I want to find the pressure at which NiRuSi4 (R-3m) has a lattice parameter a of 3.8126 Å, within 0.0040 Å. For this, I run PBEsol calculations in VASP. I can run the calculations only at the following settings: 0, 3, 6 and 12 GPa.

At 0 GPa, the first calculation yields 3.8618 Å. So far the value is too high. It is known that pressure usually shortens the lattice parameters. I therefore choose 3 GPa as the next setting and obtain 3.8363 Å.

From a straight line through the last two results, I expect the target near 5.8 GPa. At 6 GPa, the nearest setting I can use, the result is 3.8132 Å. With this the target is met, and I close the search after three runs.